Among 8 crystals of space group I4/mcm that contain fluorine, we searched for one with a density of 5.69 g/cm³ to within 0.06 g/cm³. Each candidate was calculated in turn with SevenNet-0 as implemented in SevenNet 0.13.0. For all candidates, the mean atomic mass is known in advance, as listed below.

```
candidate,mean atomic mass (u)
KAuF4,52
KGaF4,31
KAgF3,41
CsPbF3,79
KTlF4,53
CdCuF4,42
ZnCuF4,34
CsAgF3,60
```

In earlier results for crystals of space group I4/mcm that contain fluorine, crystals whose mean atomic mass is higher mostly have a higher density. We rely on this trend when selecting candidates.

KAuF4 was calculated first and gave a density of 4.64 g/cm³.

The last result fell short of the target. We therefore moved to a higher mean atomic mass and calculated CsPbF3 (79 u), obtaining 5.71 g/cm³.

It is therefore the crystal that was looked for. The search required two runs.